Screening crystals that contain zirconium for a target band gap

The question is which of 14 crystals that contain zirconium has a band gap of 1.016 eV, within 0.200 eV. The band gap is calculated with G0W0@PBE in ABINIT, one candidate after the other. Before these calculations, all structures had been relaxed with PBEsol. For all candidates, the mean atomic mass is known in advance:

| candidate | structure | mean atomic mass (u) |
|---|---|---|
| ZrWMoO8 | Cm | 45.4 |
| ZrSO | P4/nmm | 46.4 |
| ZrO2 | P4_2/mnm | 41.1 |
| ZrPtGe | half-Heusler | 119.6 |
| ZrHfS4 | Cmmm | 66.3 |
| ZrCoAs | half-Heusler | 75.0 |
| ZrC | zinc blende | 51.6 |
| ZrGeO4 | P-4m2 | 38.0 |
| SrZrO3 | cubic perovskite | 45.4 |
| ZrSnO4 | Cmmm | 45.7 |
| ZrSe2 | P4_2/nmc | 83.1 |
| ZrPtSi | half-Heusler | 104.8 |
| ZrTiO4 | Cmmm | 33.8 |
| ZrHfO4 | P-4m2 | 55.6 |

The search relies on a rule for crystals that contain zirconium. From earlier results, those with a higher mean atomic mass mostly show a smaller band gap.

The first candidate is ZrO2. Its band gap comes out as 5.054 eV.

Above the target, so we move to a higher mean atomic mass. ZrSe2 has 83.1 u and gives 0.873 eV.

This crystal is the match. The search took two runs.